# Selecting from films with (010) faces by surface energy

We look among 10 films with (010) faces for one whose surface energy equals 0.80 J/m² to within 0.03 J/m². Each candidate in turn receives a SevenNet-0+D3(BJ) calculation in SevenNet 0.13.0.

Previous calculations provide the mean nearest-neighbour distance of all candidates, and the following table summarizes them.

```
candidate	crystal structure	film	mean nearest-neighbour distance (Å)
Ta2O5(010)	Cmmm	13.0 Å	1.938
CsPbBr3(010)	Pnma	6.8 Å	3.021
Sr3Ca2O5(010)	C2/m	3.5 Å	2.237
SnSiO4(010)	Cmmm	9.7 Å	1.861
AlGaO3(010)	Cc	8.4 Å	1.735
Al2InAs2P(010)	Cm	8.1 Å	2.405
CaF2(010)	Pnma	5.5 Å	2.210
GeSnO4(010)	P2_1/c	9.3 Å	1.907
Si2CN4(010)	P2_1/m	4.1 Å	1.517
ZrGeO4(010)	Cmmm	10.1 Å	1.950
```

The choice of the next candidate follows a trend seen in earlier results for films with (010) faces: a larger mean nearest-neighbour distance mostly comes with a lower surface energy.

We take GeSnO4(010) first and obtain a surface energy of 1.22 J/m². This result is too high, so we turn to a crystal with a larger mean nearest-neighbour distance: Sr3Ca2O5(010), whose mean nearest-neighbour distance is 2.237 Å. It gives 1.13 J/m². Too high a value calls for a larger mean nearest-neighbour distance. With 2.405 Å, Al2InAs2P(010) fits, and its calculation yields 0.82 J/m². This is the crystal the search looks for, and the search ends after three runs.